Pressure as a means of setting the mean nearest-neighbour distance of Co2Cu4PdPt (P4mm)

We determine the pressure at which the mean nearest-neighbour distance of Co2Cu4PdPt (P4mm) reaches 2.5274 Å to within 0.0040 Å, using PBE calculations performed with VASP 6.6.1. The available runs are restricted to settings of 0, 5, 10 and 15 GPa.

The first run, at 15 GPa, gives 2.4839 Å. The current value is too low. As pressure usually brings the atoms closer together, the appropriate next setting is 10 GPa, for which the calculation returned 2.5045 Å. The straight line through the preceding two runs meets the target at roughly 4.4 GPa. At the nearest available setting, 5 GPa, the result is 2.5280 Å. The value thus meets the target of 2.5274 Å within the stated tolerance, and the search ends here after three runs.